## The pressure at which WMoO6 (P4/mmm) reaches a given mean nearest-neighbour distance

Using AM05+U in VASP, we look for the pressure that gives WMoO6 (P4/mmm) a mean nearest-neighbour distance of 1.856 Å, within 0.002 Å. We are restricted to the settings 0, 4, 8 and 16 GPa, since these are the only ones for which calculations can be run.

A first calculation at 4 GPa yields 1.885 Å. The value so far is too high. Since pressure usually brings the atoms closer together, the next setting lies on the side that corrects this, and it is 16 GPa. It gives 1.856 Å. With this result inside the tolerance, the search is complete. It took two runs.